The question is which of 8 crystals of space group Amm2 has a Fermi velocity within 0.010 ×10⁵ m/s of 2.044 ×10⁵ m/s. WC calculations in FLEUR are done for one candidate at a time. The calculations used crystal structures relaxed with PBE. The following table gives the known mean atomic mass of every candidate.

```
candidate	mean atomic mass (u)
La2CdGe	115.72
MnCoB2	33.87
FeCoB2	34.10
La2CdSi	104.58
YVCoAg	76.66
YVCoAu	98.94
La2CdSn	127.23
La2CdPb	149.36
```

The choice was guided by earlier results for crystals of space group Amm2, in which a higher mean atomic mass mostly comes with a lower Fermi velocity. The first candidate is MnCoB2, with a Fermi velocity of 2.144 ×10⁵ m/s. The value is above the target, and YVCoAg, with a higher mean atomic mass of 76.66 u, is tried next. It gives 1.959 ×10⁵ m/s. The value is below the target, and FeCoB2, with a lower mean atomic mass of 34.10 u, is tried next. It gives 2.051 ×10⁵ m/s. This crystal is therefore the one that was looked for.